At which strain along [1-100] under uniaxial stress does the uniaxial stress of Si5Ge2SnC4 (P3m1) reach -3.637 GPa, within 0.400 GPa? We answer this with PET-OMat-S calculations in UPET. Only a fixed set of settings can be used. These are -2.4, -1.2, +1.2 and +2.4 %.

The first setting is +1.2 %. It gives 1.979 GPa. The last run gives a value that is too high. The next setting follows from the fact that more stretching needs more tensile stress. It is -1.2 %, and it gives -1.371 GPa. We draw a straight line through the last two results. It meets the target near -2.8 %. We run at -2.4 %, the closest setting, and get -3.388 GPa. This is close enough to -3.637 GPa. The search ends after three runs.